## Biaxial strain in the (010) plane as a control on the mean nearest-neighbour distance of Nb7MoN8 (Pmm2)

Using PET-OMat-S in UPET, we searched for the biaxial strain in the (010) plane giving a mean nearest-neighbour distance of 2.1974 Å for Nb7MoN8 (Pmm2), to within 0.0010 Å. Only the settings -1.6, -0.8, 0, +0.8 and +1.6 % were accessible to the calculations.

A first run at 0 % gave 2.2072 Å. The value was too high. Since stretching a crystal usually moves its atoms apart, the next run used -0.8 %, which gave 2.2006 Å. The previous step fell short, so -1.6 %, further along, came next. It gave 2.1944 Å. No available setting reached the target of 2.1974 Å within the tolerance. It lay between the results for the neighbouring settings -1.6 % and -0.8 %, of which -1.6 % was closer at 2.1944 Å. Drawing a straight line between the two gave about -1.21 %.

For reference, the table gives every run in the order it was made.

| strain (%) | mean nearest-neighbour distance (Å) |
|---|---|
| 0 | 2.2072 |
| -0.8 | 2.2006 |
| -1.6 | 2.1944 |